In this exercise, the thickness of a film with (110) faces is varied until the work function of YCu (CsCl type) equals 3.110 eV within 0.007 eV. The values are calculated with PBE using CP2K. The geometries were not optimized anew: they had been relaxed beforehand with PBEsol. Only the settings 4.8, 7.3, 9.7 and 12.1 Å may be used for runs. Intermediate values are not accessible.

The first run, at 12.1 Å, gives 3.241 eV. The first run was made at the extreme setting, and the value obtained is too high. Only settings on one side remain, so 7.3 Å is taken next. It gives 3.227 eV. We have moved the right way but have not yet gone far enough. A run at 4.8 Å gives 3.107 eV. This lies within the tolerance of the target, and the search ends here after three runs.